The question is at which biaxial strain in its plane the minimum direct gap of CdSn5O6 (single layer) comes to 1.886 eV, within 0.010 eV. It is settled by r2SCAN+rVV10 calculations run in VASP. Geometries come from an earlier relaxation with r2SCAN. We can run at -1.6, -0.8, 0, +0.8 and +1.6 %, nothing in between.

At −0.8 % the result is 1.655 eV. Too low, with no direction known from one run. Second run at +0.8 %: 1.802 eV. Drawing a straight line through the last two results puts the target near +1.71 %. Next run at +1.6 %, the nearest available, gives 1.883 eV. Close enough to 1.886 eV, and the search stops here.